This search looks for the share of Bi replaced by Sb that brings the density of states near the Fermi level of PtBi2 (Pa-3) to 0.376 states/eV per atom. A deviation of up to 0.008 states/eV per atom is accepted. All runs use vdW-DF-cx in SIESTA. The crystal structures were relaxed beforehand with r2SCAN. Calculations could be carried out at 0, 12.5, 62.5, 87.5 and 100 % and at no other settings.

Run one is at 12.5 %, with a result of 0.355 states/eV per atom.

The result is below the target. With only one point, the direction is unknown. A run at 62.5 % gives 0.263 states/eV per atom.

By a linear estimate, the target lies at roughly 1 %. The run is made at 0 %, the nearest available setting. It returns 0.374 states/eV per atom.

This value meets the target of 0.376 states/eV per atom within the tolerance. The search is complete.